## Strain along [100] under uniaxial stress required for a given density of AlGaIn4P6 (Cm)

The aim is to find the strain along [100] under uniaxial stress at which AlGaIn4P6 (Cm) has a density of 4.314 g/cm³, within 0.004 g/cm³. The density is calculated with PBEsol in VASP. Only the settings -3, -1.5, 0, +1.5 and +3 % are accessible to the calculations.

The first run, at -3 %, gives 4.397 g/cm³.

-1.5 % is chosen next because the value so far is too high and stretching a crystal usually lowers its density. It gives 4.376 g/cm³.

The last two runs define a straight line that meets the target at about +2.9 %. At +3 %, the nearest setting available, the result is 4.312 g/cm³.

This is within the tolerance of the target, and the search stops after three runs.